**Screening crystals that contain iodine for a target effective electron mass**

Which of 12 crystals that contain iodine has an effective electron mass of 0.209 mₑ, to within 0.010 mₑ? To answer this, the effective electron mass is calculated candidate by candidate with LDA, using GPAW. Earlier calculations provide the band gap for every candidate, and these values are collected in the table below.

| candidate | structure | band gap (eV) |
|---|---|---|
| Ca4SiI4 | P-43m | 0.475 |
| Be2AsI | P3m1 | 1.133 |
| Cs2GePbI6 | Pmc2_1 | 2.022 |
| In2IBr | Cm | 0.575 |
| BaI2 | Pnma | 2.948 |
| ZnCdSb3I | Cc | 0.872 |
| RbPbI2Br | Pmmm | 1.752 |
| K4IBrCl2 | P2/m | 3.847 |
| ZnCd2I6 | P-3m1 | 1.573 |
| Cs2ICl | R-3m | 3.837 |
| Cs4GeSnPb2I12 | Pm | 1.835 |
| BiIO | P4/nmm | 1.521 |

Earlier results for crystals that contain iodine show that those with a larger band gap mostly also have a larger effective electron mass, and this guides the choice of the next candidate. For K4IBrCl2, with which the search opens, the result is 0.369 mₑ. To bring the value down toward the target, a crystal with a smaller band gap is chosen next: Cs2GePbI6, at 2.022 eV, which gives 0.492 mₑ. Against the expectation, the value for Cs2GePbI6 lies further from the target, which shows that the band gap does not determine the outcome by itself. We proceed with the search. To bring the value down toward the target, a crystal with a smaller band gap is chosen next: Ca4SiI4, at 0.475 eV, which gives 0.185 mₑ. From the last two results on a straight line, the target lies at about 0.596 eV in band gap. The run on In2IBr (0.575 eV) gives 0.164 mₑ. The calculation for In2IBr does not follow the rule of thumb and leaves the value further from the target. The band gap is therefore not the sole factor, and the search continues. Since the result lies below the target, we turn to a crystal with a larger band gap, namely ZnCdSb3I at 0.872 eV. It gives 0.213 mₑ. That agrees with the target of 0.209 mₑ closely enough, so this is the crystal in question, and the search stops.